Here the biaxial strain in the plane normal to [001] serves as the setting to be tuned. The goal is a pressure of 1.0 GPa for TiO2 (anatase), within 0.2 GPa, as calculated with PBE in the unnamed plane-wave code. Runs could be carried out at -2.4, -1.8, -1.2 and -0.6 % and at no other setting.

Starting at -2.4 %, the calculation returns 4.0 GPa. It is known that stretching a crystal lowers the pressure in it. With the current value too high, this fixes the side on which the next setting lies. The run at -1.8 % gave 3.0 GPa. A straight line through the last two runs reaches the target at about -0.60 %. The nearest available setting is -0.6 %, which gives 1.0 GPa. With this result, the target of 1.0 GPa is met within the tolerance. The search is complete.